Calculations with r2SCAN in the unnamed plane-wave code are used to find the pressure that brings the minimum optical phonon frequency of ScB2 (P6/mmm) to 423.31 cm⁻¹, within 0.90 cm⁻¹. Calculations can be done at 0, 1.5, 3 and 6 GPa and at no other setting.

The first run, at 0 GPa, gives 418.95 cm⁻¹. A value that is too low at the outermost setting leaves a single direction open. The search therefore continues with 3 GPa and obtains 427.67 cm⁻¹.

The last two runs, joined by a straight line, point to about 1.5 GPa. At 1.5 GPa, the nearest setting available, the result is 423.36 cm⁻¹. This agrees with 423.31 cm⁻¹ to within the tolerance, and the search is complete.